### Finding the pressure that gives Zn2SeS (P3m1) a chosen minimum direct gap

The pressure is varied until the minimum direct gap of Zn2SeS (P3m1), calculated with PBEsol in GPAW, lies within 0.01 eV of 1.55 eV. The choice is limited to 0, 1, 2 and 3 GPa, since runs are possible only there.

At 0 GPa, the first run gives 1.41 eV. Too low at the end of the range: the first run leaves only one side to search. Running 1 GPa next gives 1.46 eV. By a straight line through the last two points the target lies at about 2.8 GPa. The run at 3 GPa, nearest to it, gives 1.55 eV. That is close enough to 1.55 eV. The search needed three runs in all.

For reference, the runs are listed below in the order they were made.

```
pressure (GPa)  minimum direct gap (eV)
0                                  1.41
1                                  1.46
3                                  1.55
```